Using PBEsol in VASP 6.6.1, we search for the pressure that gives LiNbO3 (R3c) a Debye temperature of 612.54 K, within 3.00 K. At settings other than 0, 4, 8 and 16 GPa, no runs could be done.

We start at 0 GPa, which gives 572.78 K. With the first run at the limit of the range and its value too low, only the settings on the far side were left to try. 4 GPa came next and gave 597.42 K. A linear estimate from the last two runs puts the target at about 6.5 GPa, so the next run is at 8 GPa, the nearest setting available. It gives 612.44 K. The result lies close enough to 612.54 K to count as a match, and the search stopped here.

The following table gives every run from this section in the order of calculation.

| pressure (GPa) | elastic Debye temperature (K) |
|---|---|
| 0 | 572.78 |
| 4 | 597.42 |
| 8 | 612.44 |